For Na2LiSc3S6 (P2/m), which pressure brings the mean nearest-neighbour distance to 2.534 Å, give or take 0.006 Å? We find out by running RPBE in SIESTA. In this set of calculations, runs are possible at 0, 5, 10 and 20 GPa and nowhere in between.

The first run, at 0 GPa, gives 2.574 Å. The current value is too high. From physics, pressure usually brings the atoms closer together, so the search moves on to 10 GPa. The result is 2.503 Å. A linear estimate from the last two points puts the target near 5.6 GPa, so we run at 5 GPa, the closest setting, and get 2.535 Å. This lands close enough to 2.534 Å, and we stop.